## Crystals that contain tellurium: identification of a crystal with a specified effective electron mass

Target: effective electron mass of 0.18 mₑ, within 0.02 mₑ, among 13 crystals that contain tellurium. Method GLLB-SC, program GPAW, one candidate per run. Geometries: relaxed earlier with r2SCAN. The band gap of each candidate, taken from earlier calculations, is listed below.

```
candidate             band gap (eV)
MgZnCdTeSe2 (Cmc2_1)          2.091
ZrSnTeS3 (P2)                 2.414
Cd6TeSe3S2 (Pm)               1.088
Mg3Cd3Te5Se (P3m1)            1.509
Ga2TeSeS (Cc)                 3.104
Zn4TeSe3 (P-43m)              1.913
CdPbTe2 (I4/mcm)              0.766
Mg8TeSe3S4 (P3m1)             3.054
Mg2Pb2Te3Se (Fmm2)            1.718
ZnTe (P3m1)                   1.961
Zn4TeSe2S (Pmm2)              1.741
ZnCd3Te2Se2 (Cm)              1.110
CaTe2 (Pa-3)                  3.102
```

The selection was guided by earlier results for crystals that contain tellurium, according to which those with a larger band gap mostly have a larger effective electron mass.

The search begins with ZnCd3Te2Se2, which gives 0.09 mₑ. Below target, hence a candidate with a larger band gap: Mg3Cd3Te5Se (band gap 1.509 eV) gives 0.17 mₑ. This result meets the target of 0.18 mₑ, so the crystal sought has been found, after two runs.